This search goes through 9 films with (0001) faces that contain molybdenum to find one whose work function is 4.30 eV, within 0.04 eV. Candidates are run one at a time with PBEsol in the unnamed plane-wave code.

For each candidate, the mean nearest-neighbour distance is already available from earlier calculations. The values are as follows.

| candidate | crystal structure | film | mean nearest-neighbour distance (Å) |
|---|---|---|---|
| NbMoSi4(0001) | – | 9 Å, Mo at the surface | 2.51 |
| BaMo3Te3(0001) | – | 11 Å, Ba at the surface | 2.79 |
| MoPb2(0001) | P6_222 | 15.1 Å | 2.86 |
| MoSiSn(0001) | P3_212 | 9.3 Å | 2.56 |
| Ba3Tl2Mo15Te15(0001) | – | 11 Å, Tl at the surface | 2.79 |
| Ba3Sr2Mo15Te15(0001) | – | 11 Å, Sr at the surface | 2.78 |
| Ba3Ca2Mo15Te15(0001) | – | 11 Å, Ca at the surface | 2.78 |
| W4Mo(0001) | R-3m | 13.6 Å | 2.63 |
| BaMo3Se3(0001) | P6_3/m | 11.2 Å | 2.67 |

The search is guided by a trend seen in earlier results for films with (0001) faces that contain molybdenum. Those with a larger mean nearest-neighbour distance mostly have a smaller work function.

The search begins with BaMo3Se3(0001), whose work function is 3.27 eV.

The result is below the target. We move to a crystal with a smaller mean nearest-neighbour distance, NbMoSi4(0001) at 2.51 Å, and obtain 4.48 eV.

The linear estimate from the last two results is a mean nearest-neighbour distance of about 2.53 Å. We take MoSiSn(0001), the nearest candidate left with 2.56 Å, and obtain 4.36 eV.

A straight line through the last two results puts the target at a mean nearest-neighbour distance of about 2.59 Å. Of the candidates left, W4Mo(0001) comes nearest (2.63 Å), and it gives 4.30 eV.

Its result is within the tolerance, so the search stops here with this crystal as the answer.